Calculations with r2SCAN, run in VASP, are used to find the pressure that gives HgBiO2 (P4mm) a density of states near the Fermi level of 0.88 states/eV per atom within 0.02 states/eV per atom. Structural relaxation had been carried out earlier with PBE, not with the method of these calculations. Calculations are possible at 0, 2, 4 and 8 GPa and at no other settings.

At 2 GPa, the first calculation yields 1.00 states/eV per atom. As the value is above the target and one run cannot show the direction, the next run is at 0 GPa. The result is 1.02 states/eV per atom. Since the last step went in the wrong direction, 8 GPa is tried next. The result is 0.84 states/eV per atom. The target is bracketed by 2 GPa and 8 GPa. A run at 4 GPa, which lies between them, gives 0.94 states/eV per atom. Neither 4 GPa nor 8 GPa gives a result within the tolerance, although the target of 0.88 states/eV per atom lies between them and no setting exists between the two. Of these, 8 GPa is closer, with 0.84 states/eV per atom. By a straight line between the two results, the target would be reached at about 6.4 GPa.